To find which of 10 crystals of space group Cm that contain nitrogen reaches a band gap of 3.9 eV within 0.1 eV, we ran PBEsol calculations in SIESTA 5.4.2, one candidate at a time.

The table below gives the known mean atomic mass of each candidate.

| candidate | mean atomic mass (u) |
|---|---|
| Al2In4PN5 | 51.19 |
| GaPN2O | 28.94 |
| YSc5GaN7 | 34.39 |
| Ta3CN2 | 97.15 |
| Sc2AsN | 44.71 |
| Sc4Al3N7 | 25.63 |
| Al3InB2N6 | 25.12 |
| ScAl7N8 | 21.62 |
| ZrHf5C5N | 88.14 |
| AlGa3AsPN2 | 46.26 |

Earlier results for crystals of space group Cm that contain nitrogen showed that those with a higher mean atomic mass mostly have a smaller band gap. This guided the choice of candidates.

The search began with AlGa3AsPN2. Its band gap was 0.0 eV. This was too low, so a crystal with a lower mean atomic mass came next: ScAl7N8, whose mean atomic mass is 21.62 u. It gave 3.9 eV. This crystal met 3.9 eV, which ended the search after two runs.